For InP (zinc blende), the share of P replaced by N is sought at which the volume per atom equals 23.76 Å³ to within 0.50 Å³. Each run uses MACE-MPA-0 in MACE. Calculations are available only at 0, 25, 50, 75 and 100 %.

The first run, at 50 %, gives 20.46 Å³.

This is too low, and one run does not show in which direction to go, so a second run is made at 25 %. It gives 23.42 Å³. The target value 23.76 Å³ is reached within the tolerance, which ends the search.